# Which share of S replaced by Te gives Pb2SeS (Cm) the wanted lattice parameter c

At what share of S replaced by Te does the lattice parameter c of Pb2SeS (Cm) reach 10.993 Å, within 0.020 Å? Calculations with r2SCAN in VASP answer the question. Runs were possible at a fixed set of values, namely 0, 33.3, 66.7 and 100 %.

A first run at 100 % returns 11.065 Å. The first result, from an end of the range, was too high. All remaining settings lie on one side of it. The next choice is 66.7 %. That run returns 10.999 Å. The value falls within the tolerance. With two runs, the search is complete.